# Locating the pressure at which InAgSe2 (I-42d) reaches a target volume per atom

Calculations with PBEsol in GPAW 26.7.0 determine at which pressure the volume per atom of InAgSe2 (I-42d) comes to 24.97 Å³ within 0.10 Å³. The available settings are limited to 0, 1.5, 3 and 6 GPa.

A first run at 0 GPa gives a value of 27.23 Å³. The current value is too high. Since pressure lowers the volume per atom, the next run uses 1.5 GPa and gives 26.54 Å³. The last two runs define a straight line that meets the target at about 4.9 GPa. We therefore calculate at 6 GPa, the nearest option, which gives 24.94 Å³. This satisfies the tolerance, and the search concludes.